Target: a formation energy of -0.3796 eV/atom, within 0.0200 eV/atom, among 9 crystals that contain tungsten. Each candidate is calculated separately with PBE+D3(BJ) in VASP. The candidates and their volume per atom, taken from earlier calculations:

```
candidate   structure  volume per atom (Å³)
TaWMo2Se8        P3m1                  20.2
WMo2S6             Cm                  17.2
W2SeS3            R3m                  17.9
NbW3Te2Se6       P3m1                  21.2
WMo3Te7S           Pm                  23.6
TaWMo2Se8        Pmm2                  20.1
WMo3S8             Cm                  17.2
TaW2SnSe8        Pmm2                  21.8
W3MoSe4S4          Pm                  18.6
```

The selection uses a trend seen in earlier results for crystals that contain tungsten: a larger volume per atom mostly comes with a higher formation energy. Run 1: WMo3S8, formation energy -0.9937 eV/atom. Too low. Moving to a larger volume per atom, TaW2SnSe8 (21.8 Å³) is calculated next and gives -0.3914 eV/atom. This meets the target within the tolerance, and the search among the crystals ends here.